Using PBE+D3(BJ) in CP2K, we search for the strain along [0001] under uniaxial stress at which the density of SnTeS (P3m1) equals 5.784 g/cm³ to within 0.005 g/cm³. We should keep in mind that runs are possible only at 0, +1, +2 and +3 %.

Starting at +2 %, we obtain 5.753 g/cm³. So far the result is too low. Physics tells us that stretching a crystal usually lowers its density, and following that hint we move to +1 %, where the value comes out at 5.787 g/cm³.

That falls within the tolerance, so no further runs are needed, and the search is complete after two runs. By interpolation between the runs, we can place the exact value of 5.784 g/cm³ at roughly +1.09 %.